**Searching films with (010) faces for a wanted electron affinity**

Which of 13 films with (010) faces has an electron affinity of 4.390 eV, within 0.090 eV? The electron affinity was calculated with HSE06 in VASP, one candidate at a time. Be aware that the structures were not relaxed with the same method. The relaxation was done earlier with PBEsol.

The table lists the band gap of the candidates, as obtained in earlier calculations.

| candidate | crystal structure | film | band gap (eV) |
|---|---|---|---|
| SnS(010) | Pnma | 4.0 Å | 1.835 |
| TiSiN2O(010) | Cc | 8.7 Å | 2.971 |
| Al2In2PN3(010) | Cm | 8.8 Å | 1.905 |
| TiPtSi(010) | Pnma | 3.8 Å | 0.224 |
| Pb3TeSe2(010) | P2_1/m | 4.4 Å | 1.942 |
| PtI2(010) | P2_1/c | 17.0 Å | 1.135 |
| ZnCdSnO4(010) | – | 10 Å, Zn at the surface | 2.535 |
| Si4GeSn(010) | Cm | 4.0 Å, H-capped | 2.824 |
| TiO2(010) | Pnma | 3.7 Å | 5.111 |
| LaYSc2O6(010) | Cm | 5.2 Å | 3.847 |
| Al2InP3(010) | Imm2 | 17.8 Å | 1.663 |
| Ge3TeSeS(010) | Cm | 5.9 Å | 0.864 |
| ZrHfO4(010) | Pc | 15.7 Å | 5.308 |

Earlier data on films with (010) faces point the way here. Those with a larger band gap mostly show a smaller electron affinity. The search begins with Si4GeSn(010), which gives 2.654 eV. Since the value is too low, the next candidate should have a smaller band gap. That is TiPtSi(010), at 0.224 eV, and it yields 4.334 eV. This crystal meets the target of 4.390 eV and is the one we wanted. The search took two runs.